The question addressed here is at which pressure the volume per atom of CoSe (NiAs type) comes to 14.463 Å³, allowing a deviation of 0.050 Å³. Calculations with PET-OMat-S, run in UPET 0.3.1, are used to answer it. Calculations in this data set can be run only at 0, 2, 4 and 8 GPa, and no intermediate settings are available.

The initial run is made at 0 GPa and gives 14.746 Å³.

The result up to here was too high. Given that pressure lowers the volume per atom, the appropriate next setting was 2 GPa, and it gave 14.468 Å³. This is within the tolerance of the target, so the search ended here after two runs.